Which of the 13 crystals that contain cobalt has a transverse speed of sound of 3.082 km/s, within 0.040 km/s? We calculate the transverse speed of sound of one candidate after another with MACE-MPA-0 in MACE 0.3.16. What we know beforehand is the mean atomic mass of every candidate, listed here:

```
candidate            mean atomic mass (u)
Ta2NbCo9 (R3m)                         82
Co3NiCu2 (Cm)                          60
Co2B (antifluorite)                    43
Ti2CoAuGe2 (Pmn2_1)                    83
FeCo2Pt (Pmm2)                         92
Co3Ni2Ru (P3m1)                        66
CoNiPt (P3m1)                         104
Mn2Fe2CoNiPt2 (Pm)                     91
MnCo2NiB4 (Pm)                         34
NbAlCoPt (Pmmm)                        93
ZrCoGe2 (P4/nmm)                       74
TiGaFeCo (F-43m)                       58
FeCo2Ni (P3m1)                         58
```

To decide which candidate to try, we rely on earlier results for crystals that contain cobalt, in which those with a higher mean atomic mass mostly have a lower transverse speed of sound. For the first candidate, FeCo2Pt, the calculation gives 2.368 km/s. That is too low, so the next candidate should have a lower mean atomic mass: Co3NiCu2, with 60 u, which gives 3.104 km/s. This crystal satisfies the target of 3.082 km/s, which ends the search.